### Setting the strain along [100] under uniaxial stress for a target density in ZrHfSi2O8 (I-4m2)

Calculations with PBEsol in SIESTA are used to find the strain along [100] under uniaxial stress at which the density of ZrHfSi2O8 (I-4m2) comes to 5.71 g/cm³, within 0.01 g/cm³. The available runs cover -1.2, 0, +1.2 and +2.4 % and nothing in between.

At 0 %, the first calculation yields 5.81 g/cm³.

The value so far is too high. Since stretching a crystal usually lowers its density, the next setting to try is +2.4 %, which gives 5.71 g/cm³. The value meets the target of 5.71 g/cm³ within the tolerance. The search is complete after two runs.